Question: which strain along [11-20] under uniaxial stress gives Li2CuN (P3m1) a mean nearest-neighbour distance of 1.959 Å, within 0.002 Å? It is answered by runs with PBEsol in VASP. At settings other than 0, +1.5, +3 and +4.5 %, no runs are possible.

To begin, 0 % is tried, giving 1.991 Å. Result of the first run: too high, at an extreme setting. That leaves the settings on one side only. Next: +3 %, which gives 1.969 Å. From the last two runs, a linear estimate gives about +4.4 %. Of the settings available, +4.5 % is nearest: 1.960 Å. This is within the tolerance, so the search ends here.